This section searches 13 crystals that contain iron for a crystal with a mean nearest-neighbour distance of 2.62 Å, to within 0.02 Å. Each candidate in turn is calculated in UPET with PET-OMat-S.

As a guide, the known mean atomic mass of each candidate is collected in the table that follows.

\begin{tabular}{lrr}
\hline
candidate & structure & mean atomic mass (u) \\
\hline
DyFePd4 & P-6m2 & 107 \\
Fe5Co4Ni & Cmmm & 57 \\
NaFe4Sb12 & Im-3 & 100 \\
Fe2Co2Ni2PdPt & R3m & 81 \\
Fe5Co2 & C2/m & 57 \\
Fe3NiPt2 & C2/m & 103 \\
Ba2TaFeO6 & Fm-3m & 61 \\
MgFe4NiO8 & R3m & 31 \\
MnFeCo3Ni3 & R-3m & 58 \\
Fe2Co3Ge & P-3m1 & 60 \\
LaFe2BiO6 & R-3 & 56 \\
SrMnFeBiO6 & R3 & 50 \\
MnFe3Co2Ni6 & Pm & 58 \\
\hline
\end{tabular}

Previous results for crystals that contain iron indicate that a higher mean atomic mass mostly comes with a larger mean nearest-neighbour distance. Candidates are chosen with this in mind.

The first candidate is Fe5Co4Ni, whose mean nearest-neighbour distance comes out at 2.46 Å.

This is too low, so a crystal with a higher mean atomic mass comes next: Fe2Co2Ni2PdPt, with 81 u. It gives 2.52 Å.

Being too low, the value points to a higher mean atomic mass. Accordingly, NaFe4Sb12 (100 u) is calculated next, giving 2.61 Å.

This crystal is the one sought, and the search ends after three runs.